# Finding the biaxial strain in the (110) plane that gives LuNi2B2C (I4/mmm) a chosen density

We want to find the biaxial strain in the (110) plane at which the density of LuNi2B2C (I4/mmm) reaches 8.635 g/cm³, within 0.020 g/cm³. To answer this, we run PBEsol calculations in VASP 6.6.1. Keep in mind that runs are possible at 0, +1.2, +2.4 and +3.6 % and at no other settings.

At +2.4 %, the first calculation yields 8.475 g/cm³.

The result is too low. Physics helps with the next choice here: stretching a crystal usually lowers its density. Following this, we move to +1.2 %, which gives 8.631 g/cm³.

This is within the tolerance, so the search ends here.